Calculations with HSE06@PBE in GPAW 26.7.0 were run on 11 films with (111) faces, one at a time, to find one whose ionisation energy reached 3.5 eV within 0.2 eV. Before these runs, the structures had been relaxed using PBE. Earlier calculations had given the band gap for every candidate. These values are listed below.

| candidate | crystal structure | film | band gap (eV) |
|---|---|---|---|
| Ca2ClF3(111) | – | 13 Å, Cl at the surface | 6.8 |
| Cs2SnCl6(111) | Fm-3m | 18.6 Å | 4.0 |
| Si4F(111) | – | 13 Å, H-capped, F at the surface | 1.5 |
| Mg2Ge(111) | antifluorite | 11.1 Å | 1.0 |
| K2PtCl6(111) | Fm-3m | 17.3 Å | 3.3 |
| SrF2(111) | fluorite | 10.2 Å | 8.3 |
| CdF2(111) | fluorite | 19.0 Å | 5.0 |
| BaF2(111) | fluorite | 7.2 Å | 8.0 |
| Rb2TeCl6(111) | Fm-3m | 18.3 Å | 3.5 |
| Ca2BrF3(111) | – | 13 Å, Br at the surface | 5.4 |
| Rb2S(111) | – | 9 Å, Rb at the surface | 2.6 |

Among films with (111) faces, a larger band gap had mostly gone with a higher ionisation energy in earlier results. The search was steered by this.

1. First candidate: Si4F(111). Its ionisation energy came out as 6.9 eV.
2. The last result was above the target. Next was Mg2Ge(111), chosen for its smaller band gap of 1.0 eV, and it gave 3.5 eV.

With 3.5 eV, Mg2Ge(111) was close enough to 3.5 eV. The search ended after two runs.